At which share of Nb replaced by V would the lattice parameter c of TaNbN2 (P31m) come to 5.759 Å, within 0.020 Å? This was determined by PBE calculations in VASP 6.6.1. The set of settings at which runs could be made was restricted to 0, 33.3, 66.7 and 100 %.

The first run, at 100 %, gave 5.602 Å. A value that was too low came from the first run, which had used the setting at the end of the range. The search therefore continued with 66.7 % on the only side left, and this run gave 5.714 Å.

The previous step moved in the right direction without reaching the target, so the search continued at 33.3 %, which gave 5.807 Å. No setting satisfied the tolerance. The results for the neighbouring settings 33.3 % and 66.7 % enclosed the target of 5.759 Å, and the closer one was for 66.7 %, at 5.714 Å. A straight line through both results crossed the target at about 51 %.